Among 10 crystals of space group P-6m2 that contain hafnium, the task is to find a crystal whose elastic constant C33 is 173.2 GPa to within 20.0 GPa. The elastic constant C33 is calculated with PBEsol, in VASP, candidate by candidate.

For each candidate, the formation energy from earlier calculations is as follows.

| candidate | formation energy (eV/atom) |
|---|---|
| HfVN2 | -1.4585 |
| Zr2HfNbN4 | -1.7720 |
| Zr3Hf | -0.0009 |
| ZrHf3N4 | -1.9449 |
| ZrHf5 | 0.0152 |
| KHfPBr2 | -1.2093 |
| ZrHfC2 | -0.8131 |
| YZrHf2 | 0.0788 |
| HfW5N6 | -0.3727 |
| HfTaAlC | -0.6792 |

Earlier results for crystals of space group P-6m2 that contain hafnium show that those with a higher formation energy mostly have a lower elastic constant C33, which guides the choice.

The first candidate is ZrHfC2, with an elastic constant C33 of 351.8 GPa.

That is too high. The next candidate has a higher formation energy: Zr3Hf (-0.0009 eV/atom), which gives 177.3 GPa.

The search ends with this crystal, which meets the target after two runs.